# On the pressure needed for a given volume per atom in SrSnS3 (Amm2)

At which pressure does the volume per atom of SrSnS3 (Amm2) reach 25.250 Å³, within 0.100 Å³? Calculations with PET-OMat-S in UPET 0.3.1 answer this. Runs could be performed at 0, 1.5, 3 and 4.5 GPa and at no other settings.

The first run, at 0 GPa, gives 25.583 Å³. The value so far was too high. Since pressure lowers the volume per atom, the next run moved to 1.5 GPa, which gave 24.884 Å³. Although the results for 0 GPa and 1.5 GPa enclose the target of 25.250 Å³, neither lies within the tolerance, and no setting between them is available. The nearer one, 0 GPa, gives 25.583 Å³. Interpolating linearly suggests a setting of about 0.7 GPa.